**A target volume per atom among crystals of space group P-4m2 that contain phosphorus**

The aim is to find, among 11 crystals of space group P-4m2 that contain phosphorus, one with a volume per atom of 26.5 Å³, within 0.3 Å³. Candidates are calculated one by one with SevenNet-l3i5 in SevenNet.

The mean atomic mass of each candidate is already known:

| candidate | mean atomic mass (u) |
|---|---|
| In3AuP2Te2 | 107.3 |
| LiIn3P2Te2 | 83.6 |
| CdSnP2 | 73.3 |
| Li2VCoP2 | 31.0 |
| AlSbP2 | 52.7 |
| AlGa3As2P2 | 56.0 |
| GaInP2 | 61.6 |
| AlInSbP | 73.6 |
| In6SbAs2P3 | 87.8 |
| In4Sb3P | 106.9 |
| Ga2SbP | 73.0 |

Earlier results for crystals of space group P-4m2 that contain phosphorus suggest that a higher mean atomic mass usually comes with a larger volume per atom. The search uses this.

Starting with In4Sb3P gives 34.0 Å³. Too high. Next comes AlInSbP, with a lower mean atomic mass of 73.6 u. Result: 28.2 Å³. A straight line through the last two results puts the target at a mean atomic mass of about 63.8 u. GaInP2 comes nearest among those left, at 61.6 u, and gives 23.5 Å³. A linear estimate from the last two results gives a mean atomic mass of about 69.3 u. The closest remaining candidate is Ga2SbP, with 73.0 u. It gives 24.9 Å³. The result falls short of the target, so a crystal with a higher mean atomic mass follows. CdSnP2, with 73.3 u, gives 26.3 Å³. This crystal meets the target of 26.5 Å³, and the search ends after five runs.